We searched for the pressure that brought the lattice parameter c of AlB3N4 (C2/m) to 4.433 Å, within 0.002 Å, using r2SCAN+D3(BJ) calculations in VASP 6.6.1. Calculations were possible only at 0, 2, 4 and 6 GPa, so the search was restricted to these settings.

At 6 GPa, the first calculation gave 4.430 Å. So far the value had been too low. It is established that pressure usually shortens the lattice parameters, so 2 GPa was chosen for the next run, and it gave 4.448 Å.

The target lay between the results at 2 GPa and 6 GPa, so the next run was made at 4 GPa, between the two. It gave 4.438 Å. The target of 4.433 Å lay between the results for 4 GPa and 6 GPa, but neither came within the tolerance. The closest was 6 GPa, with 4.430 Å. A straight line between the two results reached the target at about 5.2 GPa.

Below, the runs are listed in the order they were made.

\begin{tabular}{lr}
\hline
pressure (GPa) & c (Å) \\
\hline
6 & 4.430 \\
2 & 4.448 \\
4 & 4.438 \\
\hline
\end{tabular}